This section asks one question. What strain along [010] under uniaxial stress gives Cd4TeSe2S (Pmm2) a volume per atom of 30.17 Å³, within 0.02 Å³? Runs with optB88-vdW in SIESTA settle it. The calculations can be done at -2, -1, 0, +1 and +2 % only.

We start at 0 %. The result is 30.20 Å³. A value that is too high calls for a change of setting. Since stretching a crystal usually gives it more volume, the change went toward -2 %. This gave 30.03 Å³.

The target lies between the results at -2 % and 0 %. The next run is at -1 %, between the two. It gives 30.12 Å³. The search ends without a match. The settings -1 % and 0 % are neighbours, and the target of 30.17 Å³ lies between their results. Neither result is within the tolerance. The closest is 0 %, with 30.20 Å³. A straight line between the two results reaches the target at about -0.4 %.